The question is which pressure brings the lattice parameter a of Sc2Ge2Te3S2 (Cm) to 12.36 Å, within 0.02 Å. Calculations with PBE in VASP 6.6.1 answer it. The set of possible settings is limited to 0, 1.5, 3 and 6 GPa.

Starting at 0 GPa yields 12.81 Å. The value so far is too high. It is known that pressure usually shortens the lattice parameters. This points to 3 GPa. The run there gave 12.55 Å. A straight line through the last two runs reaches the target near 5.2 GPa. The nearest available setting is 6 GPa. It gives 12.37 Å. The value falls inside the tolerance. The search took three runs in all.